Suppose we need a crystal with a mean nearest-neighbour distance of 2.567 Å, within 0.008 Å, from a set of 10 crystals that contain ruthenium. Calculations with vdW-DF-cx in VASP are done for one candidate after another.

The following table gives the known mean atomic mass for every candidate.

| candidate | mean atomic mass (u) |
|---|---|
| TaRu (CsCl type) | 141 |
| RuSn2 (I4/mcm) | 113 |
| RuSi (CsCl type) | 65 |
| MnCoRuSi (F-43m) | 61 |
| TaMnAlRu (F-43m) | 91 |
| TaAl2Ru3 (P4/mmm) | 90 |
| RuMo (WC type) | 99 |
| Al2NiRu (P4/mmm) | 53 |
| RuGe2 (I4/mcm) | 82 |
| CoNiPtRu (Pmmm) | 103 |

Earlier results help here. Among crystals that contain ruthenium, those whose mean atomic mass is higher mostly have a mean nearest-neighbour distance that is larger, and this guides the choice.

Starting with TaAl2Ru3, we obtain 2.625 Å.

The value lies above the target, so the next candidate should have a lower mean atomic mass. We choose RuGe2 (82 u) and obtain 2.566 Å.

The result agrees with 2.567 Å within the tolerance, so this is the crystal that was sought.